Crystals that contain carbon with a specified band gap

The task is to find, among 9 crystals that contain carbon, one with a band gap within 0.40 eV of 4.02 eV. Each candidate requires a separate G0W0@r2SCAN calculation in VASP. The geometries were taken from a prior relaxation with r2SCAN+rVV10. For every candidate the mean atomic mass is available in advance:

| candidate | mean atomic mass (u) |
|---|---|
| CO2 (Cmce) | 15 |
| CO2 (P4_2/mnm) | 15 |
| SiC (P6_3/mmc) | 20 |
| Se2C (rutile) | 57 |
| SnC (P6_3/mmc) | 65 |
| Te2C (rutile) | 89 |
| CO2 (rutile) | 15 |
| CS2 (rutile) | 25 |
| CO2 (R-3c) | 15 |

In earlier results for crystals that contain carbon, the band gap mostly falls as the mean atomic mass rises: a higher mean atomic mass goes with a smaller band gap. The candidates are chosen accordingly.

Starting with CO2 (R-3c), the calculated band gap is 10.78 eV.

Since the value lies above the target, Se2C is chosen for its higher mean atomic mass of 57 u. It yields 4.20 eV.

With this result the crystal matches the target of 4.02 eV within the tolerance, and the search stops.